# The band gap of MoS2 (P6_3/mmc) as a function of the number of layers

We determine, through calculations with PBEsol in FLEUR, the number of layers at which the band gap of MoS2 (P6_3/mmc) equals 0.98 eV within 0.05 eV. The crystal structures used here had been relaxed beforehand with a different method, PBE+D3(BJ). Runs were possible at 1, 2, 3 and 5 layers and at no other settings, which limits the question to these points.

The search opens with a run at 5 layers, which gives 0.82 eV.

With the first run at a limit of the range and its value too low, the search could move in one direction only. It turned next to 3 layers, and the result was 0.96 eV. This lies within the tolerance, so the search ends here.